For Zn4CdSe4S (R3m), the uniaxial stress is to be brought to -0.7 GPa, within 0.1 GPa, by choosing the strain along [0001] under uniaxial stress. Calculations with Stillinger-Weber in LAMMPS 22 Jul 2025 at different settings settle the question. Calculations are available only at -1.5, -0.75, +0.75 and +1.5 %, so the answer has to be chosen from among these settings.

A first calculation at +0.75 % yields 0.7 GPa.

We know that more stretching needs more tensile stress. With the value so far too high, this tells us to continue with -0.75 %, and that run yields -0.7 GPa. With this result inside the tolerance, the search is finished.